### Finding the thickness of a film with (11-20) faces that gives Al3Ir (R-3m) a chosen work function

The aim is to find the thickness of a film with (11-20) faces at which Al3Ir (R-3m) has a work function of 4.327 eV, within 0.009 eV. Each run is a PBEsol calculation in VASP. Runs can only be done at 4.3, 5.8, 7.2 and 8.6 Å.

Starting at 7.2 Å, the calculation gives 4.375 eV.

The value lies above the target. Since the direction is not yet known, a second run follows at 8.6 Å. It gives 4.322 eV. The target is met at 8.6 Å, where the value is 4.322 eV. The search needed two runs.